### Which strain along [0001] under uniaxial stress gives ZnSnS2 (R-3m) the density we want?

Using rev-vdW-DF2 in VASP 6.6.1, I look for the strain along [0001] under uniaxial stress at which the density of ZnSnS2 (R-3m) equals 4.07 g/cm³, within 0.01 g/cm³. Runs are available at 0, +1, +2 and +3 % and at no other setting.

I begin with 0 %, which yields 4.13 g/cm³.

The value so far is too high. Since stretching a crystal usually lowers its density, I know which side to search on, and I try +1 % next. It gives 4.10 g/cm³.

By a straight line through the two most recent points, the target lies at about +2.0 %. At +2 %, the closest setting I can use, I get 4.07 g/cm³.

That is within the tolerance, which ends the search.

The following table gathers the runs described above, listed in the order I ran them.

| strain (%) | density (g/cm³) |
|---|---|
| 0 | 4.13 |
| 1 | 4.10 |
| 2 | 4.07 |